## Finding the biaxial strain in the (0001) plane that gives Al2GaAs2P (P3m1) a chosen volume per atom

GFN1-xTB calculations in tblite are used to find the biaxial strain in the (0001) plane at which the volume per atom of Al2GaAs2P (P3m1) equals 22.002 Å³ to within 0.040 Å³. Runs are available at 0, +0.75, +1.5 and +2.25 % and at no other settings.

We begin at +2.25 % and obtain 22.734 Å³. The value obtained so far is too high. Since stretching a crystal usually gives it more volume, the next run uses +1.5 %, which gives 22.495 Å³.

Drawing a straight line through the last two points puts the target near -0.05 %. We run the closest available setting, 0 %, and obtain 22.023 Å³. That is within the tolerance, and the search stops here, after three runs in total.